# Biaxial strain in the (100) plane as a means of setting the volume per atom of RbAgO (I4/mmm)

The question taken up next concerns RbAgO (I4/mmm): which biaxial strain in the (100) plane gives it a volume per atom of 23.93 Å³, to within 0.02 Å³? It is settled by calculations with WC in SIESTA. Calculations are available at -1.5, -1, -0.5 and 0 % and at no other settings.

We begin at -0.5 %, where the calculation yields 23.76 Å³. It is known that stretching a crystal usually gives it more volume. Given a value that is too low, the search turns to 0 %, where the result is 23.92 Å³. This lies within the tolerance of the target, and the search ends after two runs.